**Dependence of the maximum zone-centre phonon frequency without LO shift of Ba2LaTaO6 (C2/m) on pressure**

Calculations with PBEsol in the unnamed plane-wave code are used to identify the pressure that brings the maximum zone-centre phonon frequency without LO shift of Ba2LaTaO6 (C2/m) to 827 cm⁻¹, within 3 cm⁻¹. Results can be obtained at 0, 2.5, 5 and 10 GPa, and at no other settings.

At 5 GPa, the first run produces a value of 800 cm⁻¹. The value falls short of the target, but one run gives no indication of the direction to take. A second run at 10 GPa gives 826 cm⁻¹. This agrees with the target within the tolerance, so no further calculation is required.